We want the pressure at which the lattice parameter c of ZrMo3Te8 (Pm) reaches 13.5725 Å, within 0.0200 Å. rVV10 calculations in the unnamed code answer this. We can run the calculation only at 0, 0.5, 1 and 2 GPa.

Run one uses 0 GPa and yields 13.7703 Å.

Our current result is too high. Because pressure usually shortens the lattice parameters, we choose 1 GPa next. That run gives 13.5841 Å.

We are within the tolerance now, and the search stops after two runs.